Dependence of the Young's modulus of Cu (fcc) on share of Cu replaced by Pt

The question addressed was at what share of Cu replaced by Pt the Young's modulus of Cu (fcc) would be 156 GPa, with a tolerance of 3 GPa. It was answered by a series of PBEsol calculations in VASP. Only the settings 0, 25, 50 and 75 % were accessible to the calculations.

The initial setting was 25 %, for which 169 GPa was obtained.

The value was above the target. To establish the direction of change, a second run was made at 75 %, and it gave 227 GPa.

Since the previous step moved away from the target, the setting was changed to 0 %, on the opposite side. The result was 158 GPa.

The value was within the tolerance, so the search concluded after three runs.

The following table records every run in the sequence in which it was carried out.

| share replaced (%) | Young's modulus (GPa) |
|---|---|
| 25 | 169 |
| 75 | 227 |
| 0 | 158 |